Finding the pressure at which ZnS (R3m) has the desired minimum direct gap

For ZnS (R3m), the pressure is sought at which the minimum direct gap equals 2.648 eV to within 0.030 eV. The calculations use PBEsol in Quantum ESPRESSO 7.5. Calculations are possible at 0, 3, 6 and 12 GPa and at no other settings.

A first run is made at 0 GPa. It gives 2.116 eV. The first value, obtained at the extreme setting, falls short of the target. Only one side is left open, and the next run, with 3 GPa, gives 2.264 eV. The last two runs, joined by a straight line, point to about 10.8 GPa. At 12 GPa, the nearest setting available, the result is 2.632 eV. Since this is within the tolerance, the search is closed, having taken three runs in total.

For reference, the runs are collected in the following table in the order carried out.

| pressure (GPa) | minimum direct gap (eV) |
|---|---|
| 0 | 2.116 |
| 3 | 2.264 |
| 12 | 2.632 |